**A worked search: matching a target elastic constant C33 among crystals of space group P-3m1 that contain tin**

Our question: among 16 crystals of space group P-3m1 that contain tin, which one has an elastic constant C33 of 119.9 GPa, to within 4.0 GPa? Each candidate is calculated separately with PET-OMAD-S in UPET 0.3.1.

The table below lists the volume per atom of each candidate, taken from earlier calculations.

| candidate | volume per atom (Å³) |
|---|---|
| GeSn2S3 | 22.01 |
| CuAu2Sn3 | 21.01 |
| Y3Mg2Sn | 25.70 |
| CuPtSn2 | 19.24 |
| SnPb2SeS2 | 25.86 |
| Cu5PdSn6 | 18.49 |
| ZnSn2S3 | 20.71 |
| Sn3TeSe2 | 27.80 |
| SiSn | 26.46 |
| Ba2SnS3 | 29.29 |
| Mg2SnS3 | 19.54 |
| SnPb2Se3 | 27.75 |
| ZnPtSn2 | 20.76 |
| CuAu5Sn6 | 21.75 |
| CaSn2Sb2 | 30.56 |
| LiAuSn2 | 21.96 |

For crystals of space group P-3m1 that contain tin, earlier results suggest that a larger volume per atom usually goes with a lower elastic constant C33. This helps us decide which candidate to try. We start with LiAuSn2. The calculation gives 51.1 GPa. We are below the target, so we go to Cu5PdSn6, whose volume per atom of 18.49 Å³ is smaller. This gives 149.1 GPa. If the volume per atom and the result were linked by a straight line, the target would sit at about 19.52 Å³. We choose Mg2SnS3, whose volume per atom of 19.54 Å³ is closest, and get 126.2 GPa. To bring the value down toward the target, we try ZnSn2S3, with a larger volume per atom of 20.71 Å³. The result is 122.9 GPa. We are now close enough to the target of 119.9 GPa, and this crystal is the one we wanted.